For CrMo7N8 (Pmm2), the biaxial strain in the (001) plane giving a density of 8.91 g/cm³ within 0.02 g/cm³ is sought through PBEsol calculations in VASP 6.6.1. Within this study, simulations are restricted to -1.2, 0, +1.2 and +2.4 %.

Initially, at +2.4 %, the value is 8.76 g/cm³.
Physical reasoning sets the next step: stretching a crystal usually lowers its density. As the value is too low, the search continues at +1.2 % and obtains 8.90 g/cm³.
This value is within the tolerance, and the search stops here after two runs.